The goal is a Debye temperature of 324.36 K, with a tolerance of 10.00 K. We go through 9 crystals of space group P6_3/mmc one at a time and calculate the Debye temperature with MACE-MPA-0 in MACE 0.3.16. For each candidate, earlier calculations supply the volume per atom, shown in the table that follows.

```
candidate  volume per atom (Å³)
VCu3                       12.7
Zr4AlC3                    15.3
Hf2RuC                     15.2
Ta3VC2                     13.4
Hf4Al3C6                   12.1
MgWN2                      10.0
Zn4AlGaO7                  11.4
LaZnPd2                    20.9
ScHfSi                     18.5
```

Among crystals of space group P6_3/mmc, a larger volume per atom mostly goes with a lower Debye temperature, according to earlier results. The search uses this to choose among the candidates. For the first candidate, Zn4AlGaO7, the calculation yields a Debye temperature of 455.88 K. Too high, so we turn to Zr4AlC3, whose volume per atom of 15.3 Å³ is larger. It gives 617.45 K. Contrary to the rule of thumb, Zr4AlC3 lands further from the target, which shows that the volume per atom is not the only factor. We continue. Since the value is too high, the next choice is LaZnPd2, with a larger volume per atom of 20.9 Å³. The calculation returns 226.39 K. From a straight line through the two latest points, the target lies at a volume per atom of about 19.5 Å³. Among the rest, ScHfSi with 18.5 Å³ is closest. It returns 332.27 K. This meets the target of 324.36 K, and the search stops after four runs.